**Screening crystals that contain iron for a target density of states near the Fermi level**

Which of 11 crystals that contain iron has a density of states near the Fermi level of 0.984 states/eV per atom, within 0.020 states/eV per atom? We calculate the density of states near the Fermi level one candidate at a time with PBEsol in VASP.

The mean nearest-neighbour distance of each candidate is known from earlier calculations, as listed below.

| candidate | structure | mean nearest-neighbour distance (Å) |
|---|---|---|
| Fe3Ni2Re3 | Amm2 | 2.5067 |
| GaFe6Ge2 | P-62m | 2.4312 |
| FeNiP2Br2 | Pm | 2.2544 |
| MnFe2CoB4 | Pm | 1.9539 |
| FePtB2 | Amm2 | 2.0147 |
| MnFe3B2 | Fmm2 | 2.1103 |
| FeNiBP | Pm | 2.0485 |
| MnFeNi2 | Pmmm | 2.4582 |
| FeNiPdPt | P2/m | 2.6064 |
| AlFe3Ni3Sb | Amm2 | 2.4684 |
| Fe2BiAsO6 | R3 | 1.9161 |

For crystals that contain iron, earlier results link a larger mean nearest-neighbour distance mostly to a higher density of states near the Fermi level. This guides the selection.

The first candidate, FeNiBP, gives 0.590 states/eV per atom. Too low. A larger mean nearest-neighbour distance is needed, so GaFe6Ge2 (mean nearest-neighbour distance 2.4312 Å) is calculated, giving 0.880 states/eV per atom. A straight line through the last two results puts the target at a mean nearest-neighbour distance of about 2.5684 Å. Of the remaining candidates, FeNiPdPt (2.6064 Å) comes nearest and gives 0.995 states/eV per atom. With this result, the crystal matching 0.984 states/eV per atom is found.